Using PET-OMAD-S in UPET, we search for the strain along [010] under uniaxial stress that gives MgZnCdHg3Te6 (P1) a volume per atom of 33.36 Å³, within 0.02 Å³. Only the settings 0, +1.2, +2.4 and +3.6 % were available for the calculations.

The first run, at 0 %, gives 33.12 Å³. The value so far is too low. Since stretching a crystal usually gives it more volume, the next setting should lie on the side that corrects this, so we try +1.2 %, which gives 33.24 Å³. A straight line through the last two runs reaches the target at about +2.4 %. The nearest available setting is +2.4 %, which gives 33.36 Å³. The result is within the tolerance, so the search is complete after three runs in total.